### Finding the share of Sn replaced by Ge that gives SiSn (rock salt) a chosen Young's modulus

The question: at which share of Sn replaced by Ge does the Young's modulus of SiSn (rock salt) reach 92.1 GPa, within 1.0 GPa? Calculations with PET-OMAD-S in UPET answer it. Only the settings 0, 25, 50, 75 and 100 % are open to us.

We begin at 25 %. The result is 77.2 GPa. We are below the target. To learn the direction, a second run is needed. At 50 % it gives 84.4 GPa. By a linear estimate, the target lies at about 77 %. The nearest setting available is 75 %, which yields 92.1 GPa. This meets the target within the tolerance. The search took three runs.

Here is the full list of runs, in the order in which they were made.

```
share replaced (%)  Young's modulus (GPa)
25                                   77.2
50                                   84.4
75                                   92.1
```